I looked for the biaxial strain in the (100) plane that gives PtSnS4 (C2/m) a band gap of 0.44 eV, allowing 0.02 eV either way. The calculations use LDA in SIESTA 5.4.2. The available runs cover -2, -1, 0 and +2 % and nothing in between.

The run at 0 % comes out at 0.24 eV. The value is too low. With a single run I cannot tell the direction, so I make a second run at +2 %, which gives 0.00 eV. A linear estimate gives about -1.7 %. The nearest available setting is -2 %, and there the value is 0.45 eV. This result meets the target within the tolerance, and three runs were enough.